## Tuning the volume per atom of LiInO (P4/mmm) by biaxial strain in the (001) plane

The question is which biaxial strain in the (001) plane brings the volume per atom of LiInO (P4/mmm) to 12.7 Å³, with a tolerance of 0.1 Å³. It is answered with PBEsol calculations in VASP 6.6.1. No runs can be made at settings other than -2.25, -1.5, -0.75 and 0 %.

The first run, at 0 %, gives 13.2 Å³. The next run uses -1.5 % and gives 12.9 Å³. It was chosen because the value so far is too high and stretching a crystal usually gives it more volume. The last two runs define a straight line that meets the target at about -2.50 %. Running at the nearest available setting, -2.25 %, gives 12.7 Å³. This meets the target within the tolerance. The search ends after three runs.